**Selecting from crystals of space group R3m that contain phosphorus by isotopically pure lattice thermal conductivity at 300 K**

Runs with PET-MAD-S 1.6 in UPET are used to find a crystal with an isotopically pure lattice thermal conductivity at 300 K of 10 W/(m K), within 1 W/(m K). There are 9 crystals of space group R3m that contain phosphorus to choose from, and they are calculated one at a time. The transverse speed of sound of each candidate is known from earlier calculations. The table lists these values.

```
candidate   transverse speed of sound (km/s)
Al5As3P2                               3.646
Al7Sb2As4P                             3.108
InSiP                                  3.026
Al5Sb3P2                               2.983
Al5SbAsP3                              3.569
GaIn6P7                                2.608
In5As3P2                               2.229
In5Sb3P2                               2.038
Al3B2As3P2                             4.123
```

Within crystals of space group R3m that contain phosphorus, the isotopically pure lattice thermal conductivity at 300 K is mostly higher where the transverse speed of sound is higher. This rule from earlier results directs the search. Candidate 1 is Al5SbAsP3, with an isotopically pure lattice thermal conductivity at 300 K of 29 W/(m K). The value is above the target. The next candidate should have a lower transverse speed of sound. GaIn6P7 has 2.608 km/s, and it gives 38 W/(m K). GaIn6P7 does not follow the rule of thumb. Its result lies further from the target. Clearly the transverse speed of sound is not the whole story, and the search continues. Because the last result was too high, In5Sb3P2, with a lower transverse speed of sound of 2.038 km/s, was calculated next and gave 10 W/(m K). The result matches the target of 10 W/(m K) within the tolerance. The search ends with this crystal.